## Target minimum direct gap of CsPbBr2Cl (P4/mmm) via control of biaxial strain in the (110) plane

Objective: find the biaxial strain in the (110) plane at which the minimum direct gap of CsPbBr2Cl (P4/mmm) reaches 1.448 eV within 0.020 eV. Each run is an r2SCAN+rVV10 calculation in VASP 6.6.1. Structural relaxation was performed separately, with LDA. Runs are available only at the following settings: -2, -1, 0, +1 and +2 %.

Starting at 0 %, the result is 1.692 eV.

This is above the target. One run does not show in which direction to move, so a second run is made at +1 %. It gives 1.720 eV.

The value moved away from the target, so the setting is changed to the other side, −2 %. Result: 1.441 eV.

The search is terminated: the tolerance is satisfied after three runs.